Finding the biaxial strain in the (110) plane that gives CdCu2SnTe4 (I-42m) a chosen density

Suppose we need the density of CdCu2SnTe4 (I-42m) to be 5.93 g/cm³, within 0.02 g/cm³. We find the biaxial strain in the (110) plane that achieves this by calculating with MACE-MPA-0 in MACE at one setting after another. Keep in mind that the search is limited to the settings -2.4, -1.2, 0, +1.2 and +2.4 %, because runs can only be carried out at these.

A first run at 0 % returns 5.77 g/cm³.

The result so far is too low. Since stretching a crystal usually lowers its density, the next setting should lie on the side that corrects this, so we ran -2.4 %, which gave 5.93 g/cm³.

That is close enough to the target of 5.93 g/cm³, and no further runs were needed. In total the search took two runs.